Question: what strain along [100] under uniaxial stress gives Bi3SbTe6 (Pm) a uniaxial stress of 1.18 GPa, within 0.10 GPa? The runs below use r2SCAN+D3(BJ) as implemented in VASP 6.6.1. I can run calculations only at the following settings: -2.4, -1.2, +1.2 and +2.4 %.

My first run is at +1.2 %. It gives 0.62 GPa.

The value so far is too low. Since more stretching needs more tensile stress, I moved to +2.4 %, which gives 1.23 GPa.

That is within the tolerance, so the search ends here.